## Which of the crystals that contain carbon has the transverse speed of sound we want

We have 11 crystals that contain carbon and want one whose transverse speed of sound is 4.03 km/s, give or take 0.10 km/s. We calculate the transverse speed of sound for one candidate after another with PBEsol in the unnamed plane-wave code. We already know the mean atomic mass of every candidate, so we list it here:

```
candidate,structure,mean atomic mass (u)
ZrTaAlC,P-6m2,77.79
Ta3WC2,P3m1,125.12
TiNbC2,P4/mmm,41.20
WMoSiC,Pmm2,79.97
Si4SnC5,I-4,29.11
HfNbC2,P4/mmm,73.85
HfNb3CN3,Pm-3m,63.91
Zr2TlC,P6_3/mmc,99.71
Si5C7,C2,18.71
VMoSiC,P3m1,46.75
Ta3AlC,Pm-3m,116.37
```

Earlier results for crystals that contain carbon show that those with a higher mean atomic mass mostly have a lower transverse speed of sound. We use that to pick which candidate to try.

1. We try Si5C7 first and find 7.40 km/s.
2. The result is above the target, so we go for a higher mean atomic mass. With WMoSiC, at 79.97 u, we get 3.31 km/s.
3. Fitting a straight line to the last two results, we land at a mean atomic mass of roughly 69.19 u. Among those left, HfNbC2 is closest with 73.85 u, and it gives 4.47 km/s.
4. That is too high, so we pick a crystal with a higher mean atomic mass: ZrTaAlC, at 77.79 u, which gives 3.61 km/s.

We stop the search at this point. Every result so far, read together with the search rule, points to a mean atomic mass from 73.85 u to 77.79 u. None of the remaining candidates sits in that interval. Of everything we computed, ZrTaAlC comes closest with 3.61 km/s.